### Minimum direct gap of BN (P-6m2) as a function of biaxial strain in the (0001) plane

Goal: find the biaxial strain in the (0001) plane at which the minimum direct gap of BN (P-6m2) equals 4.24 eV to within 0.01 eV. Method: rev-vdW-DF2 calculations in VASP 6.6.1. The available settings are 0, +1, +2 and +3 %. Values between them cannot be run.

The first run, at 0 %, gives 4.41 eV. The result of the first run, made at the edge of the range of settings, was above the target. This leaves settings on one side only. Of these, +2 % is run next, with the result 4.25 eV. The value is close enough to the target of 4.24 eV, so no further run is needed.